We look for the biaxial strain in the (001) plane that gives CrMoO6 (Amm2) a volume per atom of 14.19 Å³, within 0.02 Å³. Each run is a PBEsol calculation in VASP 6.6.1. Runs were possible at a fixed set of settings only. These were 0, +1.2, +2.4 and +3.6 %.

At +2.4 %, the calculation gives 14.01 Å³. The search tries +3.6 % next and gets 14.19 Å³. The reason for this choice is simple. The value was too low, and stretching a crystal usually gives it more volume. That meets the target of 14.19 Å³, so the search is over.